**Finding the share of N replaced by O that gives La4B2N5 (C2/m) a chosen formation energy**

The formation energy of La4B2N5 (C2/m) is to be brought to -1.47 eV/atom, within 0.05 eV/atom, by a suitable choice of share of N replaced by O. The calculations use PBEsol in Quantum ESPRESSO. Only the settings 0, 40, 60, 80 and 100 % are available for runs.

The first run, at 100 %, gives -2.44 eV/atom. The first run used a setting at one end of the available range, and its result was too low. Only settings on one side of it remain, so the next run uses 80 %, which gives -2.29 eV/atom. Moving on in the same direction, the next run at 60 % gives -2.13 eV/atom. The result approached the target but fell short, so the search continues at 0 %, which gives -1.45 eV/atom. This is within the tolerance of the target, so the search ends after four runs.